## Search over biaxial strain in the (0001) plane for a chosen c-axis lattice thermal conductivity at 300 K of TiSiC2 (R3m)

The question here is which biaxial strain in the (0001) plane brings the c-axis lattice thermal conductivity at 300 K of TiSiC2 (R3m) to 118.81 W/(m K), within 1.00 W/(m K). I ran PET-MAD-S 1.6+D3(BJ) in UPET to find it. The available runs cover -1, 0, +1 and +2 % and nothing in between.

I start at +2 % and get 99.95 W/(m K). My first run used a setting at one end of the available range, and the value came out too low. That left only the settings on one side. I ran +1 % next, and it gave 110.06 W/(m K). From a straight line through the last two runs I expect the target near +0.1 %, so I go to 0 %, the closest available. The result is 118.38 W/(m K). This result meets the target within the tolerance, and three runs were enough.